**Finding the biaxial strain in the (0001) plane that gives B2PN (P3m1) the wanted band gap**

At what biaxial strain in the (0001) plane does the band gap of B2PN (P3m1) come to 0.110 eV, within 0.050 eV? This is settled by calculations with PySCF using LDA. Before these calculations, all structures were relaxed using PBEsol. Because runs can be performed only at -1.5, 0, +0.75 and +1.5 %, the discussion that follows is confined to these settings.

The search begins at 0 %, where the result is 0.236 eV.

Being too high, the value calls for a second run to find the direction, and at +1.5 % this yields 0.559 eV.

Since the last step led away from the target, the calculation is placed on the other side at -1.5 % and returns 0.000 eV.

The search ended without a suitable setting. The target of 0.110 eV lies between the results for -1.5 % and 0 %, which are neighbours among the available settings, but neither falls within the tolerance. The closer of the two is -1.5 %, with 0.000 eV, and a straight line between the two results reaches the target at about -0.80 %.